The aim is the biaxial strain in the (001) plane at which the volume per atom of PtRu3 (Imm2) comes to 13.98 Å³, within 0.02 Å³. The runs use PET-OMAD-S in UPET. Only the settings 0, +0.75, +1.5 and +2.25 % can be computed.

Run one, at 0 %: 13.70 Å³. The current value is too low, and stretching a crystal usually gives it more volume. This points to +1.5 % as the next setting. It gives 13.97 Å³. This matches the target within the tolerance. The search ends here, after two runs.